I look for a Debye temperature of 339 K, within 20 K, among 11 crystals of space group Pm-3m. Each candidate is calculated separately with LDA in CP2K.

From previous calculations, the candidates have the following volumes per atom:

```
candidate  volume per atom (Å³)
Al4SbAs3                   19.0
Ti4CN3                      9.2
Ca3AsCl3                   25.5
Ca3PCl3                    24.7
Zr4CN3                     11.8
ZnSn3S4                    21.3
Al4AsP3                    16.2
Ca4TeSe3                   26.1
Sc4CN3                     11.2
Sn3PbS4                    23.4
SnPb3S4                    24.1
```

Previous results for crystals of space group Pm-3m link volume per atom and Debye temperature. Those with a larger volume per atom mostly have a lower Debye temperature, and I choose on that basis.

I start with Ti4CN3. Its Debye temperature comes out at 1017 K. The result is above the target, so the next pick has a larger volume per atom. That is Ca3AsCl3, with 25.5 Å³, and it gives 366 K. That is above the target. Next is Ca4TeSe3, with a larger volume per atom of 26.1 Å³. Result: 325 K. This crystal meets the target. Done after three runs.